### Picking from sheets that contain arsenic the crystal closest to a target energy above the bulk

Which of these 8 sheets that contain arsenic has an energy above the bulk of 0.46 J/m², within 0.02 J/m²? We find out by calculating one candidate after another with SevenNet-0+D3(BJ) in SevenNet 0.13.0.

Earlier calculations give the mean nearest-neighbour distance for each candidate, as follows.

| candidate | form | mean nearest-neighbour distance (Å) |
|---|---|---|
| SbAsO4 | 2 layers | 1.7716 |
| NaBiAsBr | 3 layers | 2.7789 |
| AsPO4 | 2 layers | 1.5956 |
| SbAsI6 | 2 layers | 2.8205 |
| GeAsSe | 2 layers | 2.4100 |
| LuTlAsCl | single layer | 2.8310 |
| SiPbAs2 | 2 layers | 2.4531 |
| Si3Ge3As2P4 | 2 layers | 2.3167 |

Among sheets that contain arsenic, a larger mean nearest-neighbour distance has mostly gone with a lower energy above the bulk in earlier results, so the search uses that.

1. First candidate: SbAsO4. Its energy above the bulk comes out at 0.53 J/m².
2. Since that is too high, we pick a crystal with a larger mean nearest-neighbour distance, namely GeAsSe at 2.4100 Å. It gives 0.35 J/m².
3. Below target. Next is Si3Ge3As2P4, with a smaller mean nearest-neighbour distance of 2.3167 Å. Result: 0.42 J/m².

After three runs, the search ends without a match. The rule behind the search, together with the results, puts the mean nearest-neighbour distance of the wanted crystal between 1.7716 Å and 2.3167 Å, and no candidate we have not yet tried lies in that interval. The nearest result was for Si3Ge3As2P4, with 0.42 J/m².